For Si3N4 (I-43d), the band gap depends on the biaxial strain in the (110) plane. Runs with PBEsol in Quantum ESPRESSO find the biaxial strain in the (110) plane that gives 3.701 eV, within 0.020 eV. The available settings are -4.5, -3, -1.5 and 0 %. No other setting can be run.

Run 1 is at 0 %. It gives 3.950 eV. Run 1 was at an end of the available range. The value was too high. The search continues on the one remaining side. Setting -1.5 % gives 3.841 eV. Drawing a straight line through the last two results points to about -3.4 %. The next run is at -3 %, the nearest possible. It gives 3.693 eV. This lies within the tolerance. The search is complete after three runs.

The table gives every run in sequence.

```
strain (%)  band gap (eV)
0                   3.950
-1.5                3.841
-3                  3.693
```